### A target net spin moment per atom among crystals of space group Fm-3m

Using GPAW 26.7.0 with MS2, we calculate the net spin moment per atom of 8 crystals of space group Fm-3m one at a time until one comes within 0.05 μB of 1.00 μB. The structures used here come from a prior relaxation with PBEsol. Earlier calculations give the density of states near the Fermi level of each candidate, as listed below.

| candidate | DOS within 0.2 eV of the Fermi level (states/eV per atom) |
|---|---|
| Cs2MnTlCl6 | 0.216 |
| Cs2MnTlF6 | 0.343 |
| Cs2MnTlH6 | 0.128 |
| Fe3Sn | 0.853 |
| ZrFeF6 | 0.786 |
| GaFe3 | 0.954 |
| K2MoCl6 | 0.580 |
| Fe3Si | 0.671 |

The choice is guided by earlier results for crystals of space group Fm-3m: those whose density of states near the Fermi level is higher mostly have a net spin moment per atom that is larger.

Starting with Cs2MnTlF6, the calculation gives 0.40 μB. Too low, so a higher density of states near the Fermi level is called for. The next choice is Fe3Si, at 0.671 states/eV per atom, and it yields 1.00 μB. So this crystal is the one sought, found in two runs.